For MgZnCd2Se4 (Amm2), the strain along [100] under uniaxial stress that gives a minimum direct gap of 0.93 eV within 0.01 eV is determined with PBEsol, using VASP. Runs are restricted to -3.6, -2.4, -1.2 and 0 %.

The search is started at 0 %, where 0.97 eV is obtained. -2.4 % was chosen next and gave 0.89 eV. It was selected because the first run, made at an extreme setting, gave a value that was too high, which leaves only the settings on one side.

A straight-line estimate through the last two points gives about -1.2 %. The nearest available setting is -1.2 %, and it yields 0.93 eV. The tolerance is met, and the search is concluded after three runs.